At which uniaxial strain along z does the energy above the undeformed crystal of BP (zinc blende) reach 5.3 meV/atom, within 0.5 meV/atom? r2SCAN calculations in the unnamed code answer this. Runs can be done only at -3, -2.5, -2, -1.5 and -1 %.

The first run, at -2.5 %, gives 8.4 meV/atom. So far the result is too high, and the energy rises as the crystal is deformed further. The search therefore moves to -1.5 % and obtains 3.0 meV/atom. With the target bracketed by -2.5 % and -1.5 %, the next setting is -2 %, which gives 5.3 meV/atom. That meets the target 5.3 meV/atom within the tolerance. Search complete after three runs.